Looking through crystals of space group I-42m for a set value of volume per atom

Runs with SevenNet-0 in SevenNet are made on 11 crystals of space group I-42m, one candidate at a time, to find one with a volume per atom of 13.119 Å³ to within 0.600 Å³.

Below, for each candidate, is its mean atomic mass, which is known beforehand.

```
candidate   mean atomic mass (u)
Cu2HgSnSe4                 95.28
CoCu2SiS4                  42.79
Cu2HgSiTe4                108.27
MgAg2SiTe4                 97.32
Li2CdSnS4                  46.66
Cu2ZnSnS4                  54.93
Cu2HgSnO4                  63.80
CaAg2SiO4                  43.49
SrCaTa2O6                  58.56
CaRu2PbO6                  54.54
Cu2HgSnS4                  71.83
```

Previous results suggest that, for crystals of space group I-42m, the volume per atom is mostly larger where the mean atomic mass is higher. Candidates are picked with this in mind. First up is CaRu2PbO6, which gives 12.260 Å³. As the result is below the target, the next candidate should have a higher mean atomic mass. SrCaTa2O6, at 58.56 u, comes out at 13.041 Å³. That is the one. Two runs in all.